## Identifying a crystal with a prescribed density among crystals that contain fluorine

We searched among 9 crystals that contain fluorine for one with a density of 1.7 g/cm³, within 0.1 g/cm³, calculating the density with WC in SIESTA 5.4.2 for one candidate at a time.

For all candidates, the mean atomic mass is available in advance and is summarized below.

| candidate | mean atomic mass (u) |
|---|---|
| CsHgF3 (cubic perovskite) | 78.10 |
| Li2AgF3 (P-3m1) | 29.79 |
| LuSF (R-3m) | 75.34 |
| Rb2KInF6 (Fm-3m) | 43.88 |
| Na2PO8F (P3) | 18.66 |
| Rb2KScF6 (Fm-3m) | 36.90 |
| TiNF (half-Heusler) | 26.96 |
| InF3 (Fm-3m) | 42.95 |
| Na2ScTe2F (Cmmm) | 60.86 |

Earlier results for crystals that contain fluorine link a higher mean atomic mass to a higher density in most cases, and this tendency served as a guide in choosing among them.

The initial calculation, for CsHgF3, gives 7.0 g/cm³.

This is above the target, so we turned to a crystal with a lower mean atomic mass, namely Na2PO8F (18.66 u), which gives 1.7 g/cm³.

With agreement within the tolerance, this crystal is the one sought, found after two runs.